The task is to find which of 13 crystals of space group R3m has a minimum optical phonon frequency of 41.2 cm⁻¹, within 3.0 cm⁻¹. For this, the minimum optical phonon frequency of one candidate after another is calculated with PBEsol, using VASP 6.6.1.

For each candidate, the bulk modulus has been calculated before. The values are as follows.

| candidate | bulk modulus (GPa) |
|---|---|
| NaAgCl2 | 26 |
| Al3In2As5 | 65 |
| Zn5SeS4 | 75 |
| Hg5TeSeS3 | 53 |
| ZnAlSbSe | 55 |
| TiSiC2 | 189 |
| YScIn2N4 | 183 |
| Hf2NiPtGe2 | 157 |
| AlIn3Sb3P | 49 |
| MgPbSeS | 63 |
| Mg3Al2O6 | 161 |
| Ga3AlAs4 | 70 |
| Mg2BeCd2Te5 | 41 |

Earlier results for crystals of space group R3m show that those with a higher bulk modulus mostly have a higher minimum optical phonon frequency. This is used to guide the choice of the next candidate.

1. To begin with, the minimum optical phonon frequency of Hg5TeSeS3 is calculated. It is 14.7 cm⁻¹.
2. The result lies below the target. For this reason Zn5SeS4 is taken next, as its bulk modulus is higher (75 GPa). A value of 42.3 cm⁻¹ is obtained.

With this crystal the target is reached, so no further candidates need to be calculated.